This search concerns ScAl2GaN4 (Cm). We want the pressure at which its lattice parameter b is 3.2311 Å, within 0.0030 Å. All runs use SevenNet-l3i5 in SevenNet. Only the settings 0, 2.5, 5, 7.5 and 10 GPa can be used for the runs.

The first run is at 0 GPa. It gives 3.2439 Å. The value so far is too high. Since pressure usually shortens the lattice parameters, we move to 2.5 GPa. It gives 3.2300 Å. This lies within the tolerance. The search took two runs.